We have 11 crystals of space group P3m1. We want one whose longitudinal speed of sound is 4.8 km/s, give or take 0.1 km/s. Candidates are calculated one by one with PET-OMat-S in UPET.

We start from known values. Earlier calculations give the mean nearest-neighbour distance listed here for each candidate.

```
candidate      mean nearest-neighbour distance (Å)
YSc3In4N8                                   2.1523
ZrHfVN3                                     2.1866
HfWB                                        2.2431
ZrHfNbN3                                    2.2411
Sr4AlGa3Si4H4                               2.1222
Fe3CoNi2                                    2.4259
Al2Ga3BN6                                   1.7961
ZrHfTaN3                                    2.2364
Si4Ge5Sn2C                                  2.3440
CuAgRh                                      2.6572
Mg2ZnCdTe4                                  2.7753
```

Earlier work on crystals of space group P3m1 helps here. In those crystals, the longitudinal speed of sound mostly falls as the mean nearest-neighbour distance rises. So we pick candidates accordingly.

Start with Mg2ZnCdTe4. The calculated longitudinal speed of sound is 3.5 km/s. That is too low. So we pick a crystal with a smaller mean nearest-neighbour distance: Fe3CoNi2, whose mean nearest-neighbour distance is 2.4259 Å. It gives 4.6 km/s. Drawing a straight line through the last two results suggests a mean nearest-neighbour distance of about 2.3624 Å. Next is Si4Ge5Sn2C, which comes nearest with 2.3440 Å. It returns 4.8 km/s. The search ends here. This crystal is the one.